Here we ask which of 8 crystals of space group C2 comes within 0.10 eV of a minimum direct gap of 1.27 eV. Calculations with r2SCAN+rVV10 in VASP 6.6.1 are run for one candidate after another.

Earlier calculations provide the mean nearest-neighbour distance of every candidate, as listed here.

| candidate | mean nearest-neighbour distance (Å) |
|---|---|
| Si2SnO6 | 1.65 |
| Na2TaNbO6 | 2.03 |
| MgGeSn2N4 | 2.01 |
| Li2TaNbO6 | 1.99 |
| Si11Ge | 2.35 |
| K2TaNbO6 | 2.10 |
| Sc3Al2InN6 | 2.12 |
| Hg3SeS2 | 2.42 |

Earlier results for crystals of space group C2 show that those with a larger mean nearest-neighbour distance mostly have a smaller minimum direct gap. We use this to guide the choice among the candidates.

1. We begin with Li2TaNbO6, which gives 4.09 eV.
2. That is too high, so next we take a crystal with a larger mean nearest-neighbour distance: Hg3SeS2, whose mean nearest-neighbour distance is 2.42 Å. It gives 1.29 eV.

With that, this crystal meets the target of 1.27 eV, and no further candidates need checking.